### Locating the biaxial strain in the (010) plane that gives Na6BrCl5 (Cmmm) a chosen minimum direct gap

This brief seeks the biaxial strain in the (010) plane that brings the minimum direct gap of Na6BrCl5 (Cmmm) to 4.85 eV within 0.01 eV, using PBE in VASP. Only the following settings can be calculated: -1.5, -1, -0.5 and 0 %.

Starting at -0.5 % gives 4.82 eV.

This is too low, and one run does not show which way to move, so a second run is made at 0 %. It gives 4.80 eV.

The last step increased the distance from the target. A run at -1 %, on the other side, gives 4.85 eV.

The result is close enough to the target, and no further runs are needed.